The task is to find the biaxial strain in the (10-10) plane that brings the volume per atom of Ru (hcp) to 13.828 Å³ within 0.030 Å³. I use r2SCAN in VASP for each run. Only the following settings can be computed: -1.5, -0.75, 0, +0.75 and +1.5 %.

A first run at -0.75 % yields 13.406 Å³. So far the value is too low. From physics, stretching a crystal usually gives it more volume. I therefore continue with +0.75 %, and the result is 13.688 Å³.

From the last two points, a straight line gives roughly +1.49 %. The closest setting I can use is +1.5 %, and it gives 13.830 Å³. I am now within the tolerance of the target and stop after three runs.